In this exercise, the biaxial strain in the (0001) plane is varied until the density of W2TeSe3 (P3m1) equals 9.67 g/cm³ within 0.04 g/cm³. The values are calculated with r2SCAN+rVV10 using VASP 6.6.1. Only the settings -3, -1.5, 0, +1.5 and +3 % may be used for runs. Intermediate values are not accessible.

A first calculation at 0 % gives a value of 9.24 g/cm³. We know from physics that stretching a crystal usually lowers its density. With the present value too low, the appropriate next setting is −1.5 %, and the calculation there gives 9.46 g/cm³.

Drawing a straight line through the two most recent points, we expect the target at roughly −2.9 %. The closest setting we can use is −3 %. It gives 9.68 g/cm³. This value is close enough to 9.67 g/cm³, and the search is complete after three runs.